### Crystals that contain selenium screened for a target effective electron mass

We seek, among 16 crystals that contain selenium, a crystal with an effective electron mass of 0.35 mₑ. A deviation of 0.03 mₑ is accepted. Each candidate is calculated separately with LDA, using SIESTA 5.4.2. The structures used here come from an earlier relaxation with PBE.

The table below gives the band gap of each candidate, taken from earlier calculations.

| candidate | band gap (eV) |
|---|---|
| ZnPbSeS (R3m) | 0.975 |
| Mg4Te2SeS (I4/mmm) | 0.866 |
| ZrSeS (I2_12_12_1) | 1.698 |
| NaLiSe (half-Heusler) | 2.387 |
| NaGaSe2 (I4/mcm) | 1.530 |
| Bi2Sb2Te5Se (Cm) | 0.402 |
| Mg4Te2SeS (Imm2) | 0.834 |
| HgSnPb4Se6 (P-3m1) | 0.323 |
| Mg8Te3Se4S (P3m1) | 1.399 |
| Al2CdSe4 (spinel) | 1.157 |
| Y2CdSe4 (spinel) | 0.468 |
| Y2ZnSe4 (I-42m) | 1.422 |
| Ge6Sn3Te3Se2S4 (Cm) | 0.397 |
| ZnIn2Se4 (I-42m) | 0.652 |
| ZnGa2Se4 (I-42m) | 0.846 |
| ZrSnSe2S2 (C2) | 0.862 |

Among crystals that contain selenium, a larger band gap mostly goes with a larger effective electron mass. We use this to guide the search.

First, Ge6Sn3Te3Se2S4 is calculated. Its effective electron mass is 0.21 mₑ.

The result lies below the target. We therefore turn to a crystal with a larger band gap: ZnIn2Se4, at 0.652 eV. Its value is 0.09 mₑ.

This result for ZnIn2Se4 runs against the rule of thumb. Other factors besides the band gap play a part. The search proceeds. Since the value is below the target, we try Al2CdSe4, with a larger band gap of 1.157 eV. This gives 0.07 mₑ.

Against expectation, Al2CdSe4 moved away from the target. The band gap is a useful guide, but not a complete one. We proceed. Since the result is below the target, I picked a crystal with a larger band gap: NaGaSe2, at 1.530 eV. It gives 0.33 mₑ.

This crystal meets the requirement, and the search ends.